## On the pressure required for a prescribed lattice parameter b of TiMo (Cmmm)

The aim is to identify the pressure for which TiMo (Cmmm) exhibits a lattice parameter b of 4.5921 Å within 0.0050 Å. The calculations employ LDA as implemented in SIESTA. Runs could be performed exclusively at 0, 4, 8, 12 and 16 GPa, and no intermediate settings were considered.

The first run, at 0 GPa, gives 4.6241 Å. The current value is too high. As pressure usually shortens the lattice parameters, the appropriate next setting is 4 GPa, for which the calculation returned 4.5945 Å. With this result inside the tolerance, the search is complete after two runs in total.